# Determination of the thickness of a film with (0001) faces at which LiNbO3 (R-3) attains a prescribed electron affinity

The thickness of a film with (0001) faces at which the electron affinity of LiNbO3 (R-3) attains 2.739 eV, to within 0.010 eV, is to be determined. For this purpose, calculations are carried out with PBEsol using Quantum ESPRESSO. The settings open to calculation are restricted to 4.7, 9.5, 14.2 and 18.9 Å.

A first calculation is made at 4.7 Å, giving 2.557 eV. A value that is too low was obtained in the first run, which used the end point of the range of settings. The remaining settings all lie on one side of it, and 14.2 Å is taken next. It gives 2.763 eV. With the target enclosed by the runs at 4.7 Å and 14.2 Å, the intermediate setting 9.5 Å is chosen next. It gives 2.735 eV. Since this falls within the tolerance, the search is complete, three runs having been made.

The runs described above are listed in the table below in the order in which they were carried out.

| thickness (Å) | electron affinity (eV) |
|---|---|
| 4.7 | 2.557 |
| 14.2 | 2.763 |
| 9.5 | 2.735 |